We want the biaxial strain in the (001) plane that brings the strain normal to the plane of KLaTiO4 (P4/nmm) to -1.28 %. A deviation of up to 0.30 % is accepted. The runs use CHGNet 0.3.0, in the chgnet package. Calculations can be run at -2, -1, +1 and +2 %, and at no other setting.

The first run is at +2 %. It gives -2.52 %.

The result so far is too low. Physics gives a guide here: a crystal that is stretched in a plane usually gets thinner across it. Following it, we choose +1 % and obtain -1.19 %.

The result falls within the tolerance. No further runs are needed.